Target: a volume per atom of 24.292 Å³ ± 0.030 Å³ for Al2Ga2InAs5 (I-4m2). Setting varied: biaxial strain in the (001) plane. Method: PBEsol, run in Quantum ESPRESSO. Runs are possible only at the following settings: 0, +1, +2 and +3 %.

First run: 0 %, giving 23.827 Å³.

+1 % is chosen next, because the value is too low and stretching a crystal usually gives it more volume. It gives 24.058 Å³.

A linear estimate from the last two runs gives about +2.0 %. The next run uses the nearest setting, +2 %, and gives 24.277 Å³.

This lies within the tolerance of the target, so no further run is needed. Total: three runs.